### Finding the share of N replaced by As that gives AlN (wurtzite) the wanted mean nearest-neighbour distance

We look for the share of N replaced by As that brings the mean nearest-neighbour distance of AlN (wurtzite) to 2.05 Å, to within 0.03 Å, calculating with PBEsol in VASP 6.6.1. Calculations were possible only at 0, 16.7, 50, 83.3 and 100 %.

We start at 16.7 %, which gives 1.94 Å.

The value is below the target. With only one run we cannot tell which direction helps, so we try 50 % as well, which gives 2.04 Å. That is close enough to the target of 2.05 Å, and the search stops after two runs.